At which share of As replaced by N does the volume per atom of Ga3In2As5 (C2) reach 24.63 Å³, within 0.60 Å³? To answer this, calculations with PBEsol in Quantum ESPRESSO are run at several settings. In answering it, we can draw only on calculations at 0, 40, 60, 80 and 100 %, the settings at which runs are possible.

The first run, at 100 %, gives 12.85 Å³.

With the first setting at the end of the range giving a value that is too low, there is only one direction left in which to look. The search therefore continues with 60 %, which yields 16.82 Å³.

The direction was correct but the step not large enough, so we continue to 40 %, which gives 19.14 Å³.

The last step went the right way but not far enough, so the next run is at 0 %, further on. It gives 24.79 Å³.

This lies within the tolerance of the target, so the search ends here.